The task is to find a strain along [1-100] under uniaxial stress for ZnHgS2 (P6_3mc). At that strain along [1-100] under uniaxial stress, the volume per atom should be 23.423 Å³, within 0.010 Å³. Calculations with PBE in VASP answer this. The settings at which a calculation may be performed are restricted to 0, +0.75, +1.5 and +2.25 %.

The search begins at +2.25 %. There the value is 23.610 Å³. So far the result was too high. It is known that stretching a crystal usually gives it more volume. That pointed to +1.5 % as the next setting. The run gave 23.544 Å³. A linear estimate puts the target near +0.12 %. The nearest setting available is 0 %. There the result is 23.417 Å³. The target is 23.423 Å³, and this is within the tolerance. We stop here.